This section searches for the biaxial strain in the (010) plane at which RhRu (C2) has an in-plane stress of −3.290 GPa, within 0.700 GPa. The runs use PBEsol in GPAW. Results are available for -1, -0.5, +0.5 and +1 %, and nowhere in between.

Starting at +0.5 % gives a value of 3.175 GPa. So far the result is too high, and more stretching needs more tensile stress. This points to −1 % as the next setting. It gives −6.817 GPa. The last two runs, joined by a straight line, point to about −0.47 %. The nearest setting available is −0.5 %, and it gives −3.333 GPa. With the target of −3.290 GPa met within the tolerance, the search ends.